The question is which of 11 crystals of space group P-6 that contain nitrogen has an elastic constant C44 of 202.72 GPa, to within 7.00 GPa. We answer it with PET-OMAD-S calculations in UPET 0.3.1, one candidate at a time. Earlier calculations report the formation energy of all candidates, and the table below summarises these values.

| candidate | formation energy (eV/atom) |
|---|---|
| Ta4NbVN6 | -1.265 |
| Si3Pb3N8 | 0.033 |
| Hf3Si3N8 | -1.269 |
| Zr3Sn3N8 | -0.630 |
| Ta5NbN6 | -1.322 |
| Hf3Sn3N8 | -0.676 |
| V3Ga3N8 | -0.589 |
| Ta2VN3 | -1.221 |
| Zr3Si3N8 | -1.210 |
| Hf3Ge3N8 | -0.812 |
| Sc3V3N8 | -1.142 |

The choice follows a trend from earlier results for crystals of space group P-6 that contain nitrogen: those with a higher formation energy mostly show a lower elastic constant C44.

For Si3Pb3N8, the first candidate, we obtain an elastic constant C44 of 49.02 GPa. This is too low, so we turn to a crystal with a lower formation energy: Hf3Ge3N8, with -0.812 eV/atom, gives 31.75 GPa. With Hf3Ge3N8, the result moves the wrong way, against the rule of thumb. This means formation energy does not account for everything, and we go on with the search. To bring the value up, we select Ta5NbN6, whose formation energy of -1.322 eV/atom is lower, and obtain 200.90 GPa. This crystal therefore matches the target of 202.72 GPa, and the search stops after three runs.